**Searching crystals that contain lutetium for a target formation energy**

Among 15 crystals that contain lutetium, which one comes to a formation energy of -0.9660 eV/atom, within 0.1000 eV/atom? To find out, LDA calculations are run in GPAW, one crystal at a time. From previous calculations, the mean nearest-neighbour distances of the candidates are:

| candidate | structure | mean nearest-neighbour distance (Å) |
|---|---|---|
| LuH2 | fluorite | 2.13 |
| LuScAl2O6 | I-42m | 1.91 |
| LuVO4 | I4_1/amd | 1.77 |
| LuBO3 | R-3c | 1.54 |
| LuAl2 | cubic Laves | 2.84 |
| LaLuAl2O6 | I-42m | 1.97 |
| LuMo6S8 | R-3 | 2.40 |
| Lu2Ge2O5 | P-3m1 | 2.23 |
| CsLuS2 | R-3m | 2.84 |
| LuHgSn | half-Heusler | 2.90 |
| LuAuSn | half-Heusler | 2.81 |
| LaLuAl2O6 | R32 | 1.96 |
| Lu3YNi4Sb4 | P-43m | 2.65 |
| LuYN2 | P4/mmm | 2.37 |
| Lu2VPO8 | I-4m2 | 1.72 |

The choice is guided by a trend seen earlier for crystals that contain lutetium. Those with a larger mean nearest-neighbour distance mostly show a higher formation energy. First calculated: LuMo6S8, giving -1.1034 eV/atom. That is below the target, so the next candidate has a larger mean nearest-neighbour distance: Lu3YNi4Sb4, at 2.65 Å. It gives -0.9580 eV/atom. Since this lies within the tolerance, the search ends with this crystal.